## Si (diamond): setting the band gap by means of biaxial strain in the plane normal to [001]

The aim is to find the biaxial strain in the plane normal to [001] at which the band gap of Si (diamond) reaches 0.78 eV, within 0.01 eV. This is determined by calculations with r2SCAN in the unnamed plane-wave code. Runs can be carried out at -2.33, -1.74, -1.51, -1.04 and 0 % only.

A first calculation is carried out at −2.33 %. It gives 0.49 eV. At the extreme setting used first, the computed value is too low. The remaining settings lie on a single side, and −1.74 % is taken next. It gives 0.56 eV. A straight line through the last two runs reaches the target at about +0.11 %. The nearest available setting is 0 %, which gives 0.78 eV. This value agrees with the target of 0.78 eV within the tolerance, so no further run is required.